# Matching the electron affinity to a target across films that contain oxygen

One of 10 films that contain oxygen is wanted whose electron affinity is 5.15 eV within 0.20 eV. The electron affinity comes from PBE runs in VASP 6.6.1, one crystal per run. Relaxation of the structures had been done earlier, with PBEsol.

Earlier calculations give the following band gaps for the candidates.

| candidate | crystal structure | film | band gap (eV) |
|---|---|---|---|
| Si2N2O(010) | Cmc2_1 | 5.5 Å | 2.65 |
| GaInO3(10-11) | R-3 | 8.6 Å | 1.24 |
| SnO2(0001) | P3_221 | 10.4 Å | 1.82 |
| LiTaO3(11-20) | R3c | 5.1 Å | 3.95 |
| ZnO(10-10) | wurtzite | 5.6 Å | 1.31 |
| LaYO3(11-20) | P3m1 | 7.6 Å | 2.84 |
| HfSiO4(100) | Pmn2_1 | 8.9 Å | 3.09 |
| TaNbO5(010) | Cm | 7.7 Å | 2.43 |
| SrCaO4(100) | I422 | 7.3 Å | 2.29 |
| MgSiO3(100) | C2/m | 10.3 Å | 3.20 |

Guide for the choice: in earlier results for films that contain oxygen, the electron affinity was mostly smaller where the band gap was larger. Starting with LaYO3(11-20), the electron affinity comes out at 1.33 eV. The value falls short of the target, so the next candidate has a smaller band gap. GaInO3(10-11), at 1.24 eV, gives 5.15 eV. This is the crystal that was looked for. Total: two runs.